**Search among crystals that contain phosphorus for a target Debye temperature**

It is to be determined which of 12 crystals that contain phosphorus reaches a Debye temperature of 282.33 K, with a tolerance of 10.00 K. The calculations are run one candidate at a time in UPET, with PET-MAD-S 1.6. For each candidate, the mean atomic mass is known beforehand. These values are listed here.

| candidate | structure | mean atomic mass (u) |
|---|---|---|
| Nb2AsP | Cm | 72.9 |
| AlIn2Sb2P | P3m1 | 88.5 |
| In2SbP | P-4m2 | 95.6 |
| MgCuP | P4/nmm | 39.6 |
| AlGaInP3 | P3m1 | 50.7 |
| In5SbAs3P | Cm | 95.2 |
| AlGa3P4 | P-43m | 45.0 |
| Al2GaBi2P | Imm2 | 95.4 |
| Al4P3N | R3m | 26.9 |
| Al5SbP4 | Imm2 | 38.1 |
| Ca3Ag3BiP2 | P-6 | 79.4 |
| Ga4SbAsP2 | Cm | 67.2 |

For crystals that contain phosphorus, earlier results indicate that the Debye temperature is mostly lower when the mean atomic mass is higher. This trend was applied when selecting candidates.

The search is started with Al4P3N. Its Debye temperature is found to be 572.65 K. The result is above the target. AlIn2Sb2P, whose mean atomic mass is higher (88.5 u), is calculated next, and 233.32 K is obtained. The linear estimate from the last two results is a mean atomic mass of about 79.6 u. The remaining candidate nearest to that is Ca3Ag3BiP2, at 79.4 u, and it gave 283.29 K. 283.29 K is calculated for Ca3Ag3BiP2, so the target is met.